Screening crystals that contain niobium by shear modulus

We search 12 crystals that contain niobium for a shear modulus of 153.9 GPa. The tolerance is 5.0 GPa. Candidates are calculated one at a time with PET-OMAD-S in UPET 0.3.1. For each candidate, earlier calculations provide the formation energy. These values are collected below.

| candidate | structure | formation energy (eV/atom) |
|---|---|---|
| ZrNb7N8 | C2/m | -1.309 |
| NbGaGeC | R3m | 0.285 |
| Ti2NbVSi8 | C222 | -0.642 |
| Ta2NbN3 | P-6 | -1.312 |
| NbMo5 | Cmmm | -0.050 |
| TaNb2WGe4 | R3m | 0.108 |
| NbAl5 | R-3c | -0.242 |
| HfNb2Si3 | Cmmm | -0.440 |
| NbAlRu2 | P4/mmm | -0.567 |
| Nb3CN2 | Amm2 | -0.941 |
| NbAuN2 | R-3m | -0.453 |
| NbWSiGe | Pmm2 | -0.197 |

For crystals that contain niobium, formation energy and shear modulus tend to move in opposite directions. A higher formation energy mostly means a lower shear modulus. This trend steers the search.

Starting with NbGaGeC, we obtain 16.2 GPa.

We are below the target. We pick a crystal with a lower formation energy. That is Ta2NbN3, with -1.312 eV/atom, and it gives 167.6 GPa.

The linear estimate from the last two results is a formation energy of about -1.167 eV/atom. Among the remaining candidates, ZrNb7N8 is nearest, with -1.309 eV/atom. The result is 138.7 GPa.

The search ends here without a match. From the results so far and the rule that guided the search, the wanted crystal should have a formation energy between -1.312 eV/atom and -1.309 eV/atom. None of the untried candidates has a formation energy in that range. The closest result was that of Ta2NbN3, at 167.6 GPa.